# Finding the share of B replaced by Al at which BAs (zinc blende) reaches a target mean nearest-neighbour distance

The task is to bring the mean nearest-neighbour distance of BAs (zinc blende) to 2.468 Å, within 0.020 Å, by changing the share of B replaced by Al. Each run is a PBEsol calculation in VASP 6.6.1. The choice is limited to 0, 25, 50, 75 and 100 %. A run at a setting in between is not possible.

Our first calculation is at 50 %. It yields 2.216 Å. Too low. With only one point, the direction is unclear. A run at 100 % gives 2.460 Å. This is close enough to 2.468 Å. The search ends after two runs.